For CaF2 (fluorite) we seek the strain along [110] under uniaxial stress that brings its transverse strain to 0.251 %, allowing a tolerance of 0.050 %. The calculations are run with r2SCAN in VASP. Only the settings -1.5, -0.75, +0.75 and +1.5 % can be computed. Intermediate values are not available.

The opening run is made at +1.5 %, and it returns -0.446 %. As the current value is too low and a crystal that is stretched in one direction usually shrinks across it, the search moves to -0.75 %. This gives 0.235 %. This meets the target of 0.251 % within the tolerance, and the search ends after two runs.